We search 10 crystals that contain scandium for a minimum direct gap of 3.6 eV. The tolerance is 0.1 eV. Candidates are calculated one at a time with PBEsol in VASP 6.6.1. The following table lists the mean nearest-neighbour distance of the candidates. All values come from earlier calculations.

| candidate | structure | mean nearest-neighbour distance (Å) |
|---|---|---|
| Sc2GaInS6 | Cm | 2.394 |
| YScO3 | C2/m | 2.086 |
| LuScAl2O6 | Imm2 | 1.931 |
| ScAl5N6 | R3 | 1.906 |
| ScGa3N4 | Pm | 1.956 |
| LiScAs2O7 | C2 | 1.763 |
| Sc5InN6 | P2/m | 2.227 |
| Sc2SnPbO6 | Pmm2 | 2.063 |
| LuSc2AlO6 | P-6m2 | 2.007 |
| LaSc3B4O12 | R32 | 1.536 |

For crystals that contain scandium, mean nearest-neighbour distance and minimum direct gap tend to move in opposite directions. A larger mean nearest-neighbour distance mostly means a smaller minimum direct gap. This trend steers the search.

First candidate: Sc5InN6, with a minimum direct gap of 0.4 eV. Below the target, so we move to a smaller mean nearest-neighbour distance. LiScAs2O7 (1.763 Å) yields 3.6 eV. That crystal meets the target of 3.6 eV. The search ends after two runs.